## A search of crystals of three elements for a specified shear modulus

The aim is to find which of 12 crystals of three elements has a shear modulus of 110.40 GPa within 4.00 GPa. Calculations with PBE in the unnamed plane-wave code treat the candidates one after the other.

The table below gives the volume per atom of every candidate from earlier calculations.

| candidate | volume per atom (Å³) |
|---|---|
| TiTaN2 (Imm2) | 10.394 |
| Pb3Te2S (P-3m1) | 32.431 |
| ZrVSi2 (Pmmm) | 15.583 |
| Ge4SeS7 (R3m) | 20.652 |
| Ti2CoSi (F-43m) | 13.639 |
| Mg3TeS2 (P3m1) | 26.513 |
| Hf3Sn3N8 (P-6) | 17.209 |
| ZnCdO2 (R3m) | 14.470 |
| Al2CuAg (P2/m) | 15.395 |
| Ge3Se2S (Immm) | 21.831 |
| Hf3Ge3N8 (R-3m) | 12.021 |
| ZnNiSn8 (C222) | 24.855 |

The choice of candidates follows a trend seen in earlier results for crystals of three elements. In these, a larger volume per atom usually comes with a lower shear modulus. The search begins with Ge4SeS7, which yields 30.43 GPa. The value falls short of the target. We therefore choose Hf3Ge3N8, whose volume per atom is smaller at 12.021 Å³, and obtain 111.46 GPa. This crystal fulfils the criterion, which concludes the search.